## Finding the biaxial strain in the (001) plane that gives Ga2O3 (C2/m) a chosen volume per atom

We want the biaxial strain in the (001) plane that brings the volume per atom of Ga2O3 (C2/m) to 11.420 Å³. A deviation of up to 0.020 Å³ is accepted. The runs use MACE-MPA-0, in MACE. Bear in mind that the runs are limited to 0, +1, +2 and +3 %.

To begin, we take 0 %. This yields 10.930 Å³. The current value is too low. It is known that stretching a crystal usually gives it more volume. This points towards +1 %, which gives 11.088 Å³. From the last two runs, a linear estimate gives roughly +3.1 %. The closest setting we can use is +3 %. There the value is 11.419 Å³. This is within the tolerance, so the search ends.

For reference, the runs are set out below in the order in which they were done.

```
strain (%)	volume per atom (Å³)
0	10.930
1	11.088
3	11.419
```